We determine, with PBE calculations in VASP 6.6.1, the share of Al replaced by Ga that brings the mean nearest-neighbour distance of ScAl2InO6 (R3) to 1.991 Å within 0.003 Å. Calculations are available only at 0, 25, 50, 75 and 100 %.

The first run, at 50 %, gives 1.965 Å. This lies below the target, and the direction is not yet known. The second run, at 75 %, gives 1.978 Å. The last step went in the right direction but not far enough, so the next run is at 100 %. It gives 1.990 Å. The target value 1.991 Å is reached within the tolerance, which ends the search.